## Search of crystals of space group I-4 for a crystal of given band gap

Which of 12 crystals of space group I-4 has a band gap of 4.48 eV, within 0.08 eV? I calculate the band gap one candidate at a time with PBE in the unnamed code.

Earlier calculations give the volume per atom of each candidate:

| candidate | volume per atom (Å³) |
|---|---|
| Hg2GeSe4 | 28.2 |
| CdCu2GeTe4 | 29.6 |
| GaAuGeTe4 | 31.8 |
| Ga2HgTe4 | 33.7 |
| LiIn2CuTe4 | 32.5 |
| ZnGa2Se4 | 25.0 |
| Ag2ReTcO8 | 14.8 |
| LiIn2CuS4 | 22.5 |
| ZnIn2Se4 | 28.4 |
| Cd4SiGeO8 | 14.7 |
| ZnAl2Se4 | 24.8 |
| BAsO4 | 12.0 |

For crystals of space group I-4, earlier results show volume per atom and band gap mostly moving in opposite directions: a larger volume per atom usually means a smaller band gap. I pick candidates accordingly.

First, LiIn2CuTe4: 0.57 eV. The result is below the target. Next is BAsO4, whose volume per atom is smaller at 12.0 Å³. It gives 4.45 eV. This crystal meets the target, which ends the search after two runs.